### Looking for a target density among crystals of space group P3m1

Using PBE+D3(BJ) in VASP 6.6.1, we calculate the density of 14 crystals of space group P3m1 one by one until one comes within 0.200 g/cm³ of 10.062 g/cm³.

We already have the mean atomic mass for each candidate, so we list it here:

| candidate | mean atomic mass (u) |
|---|---|
| ZrHfSnSe6 | 95.8 |
| Pt2Mo2TeSe4S3 | 93.5 |
| Nb2TeSeS2 | 76.1 |
| AlTlAsP | 84.3 |
| Sn5Te4Se5S | 102.1 |
| Pt3Te2Se4 | 128.5 |
| Zn2TeSe | 84.3 |
| W4TeS7 | 90.6 |
| Re2Se3S | 106.9 |
| In8Te4Se3S | 106.1 |
| W2TeSe3 | 122.0 |
| SiPbN2 | 65.8 |
| Nb2Mo2Se5S3 | 72.4 |
| HfMoTeSe3 | 106.5 |

In earlier results for crystals of space group P3m1, the crystals with a higher density were mostly the ones with a higher mean atomic mass, so we use the mean atomic mass to guide the search. Our first calculation is for Pt2Mo2TeSe4S3. The result is 7.932 g/cm³. Since that falls short, we go for a higher mean atomic mass. W2TeSe3, with a mean atomic mass of 122.0 u, gives 9.701 g/cm³. Drawing a straight line through the last two points, the target should be near a mean atomic mass of 127.8 u. We take Pt3Te2Se4 (128.5 u), the nearest one left, and get 10.108 g/cm³. So this crystal matches within the tolerance, and the search stops here.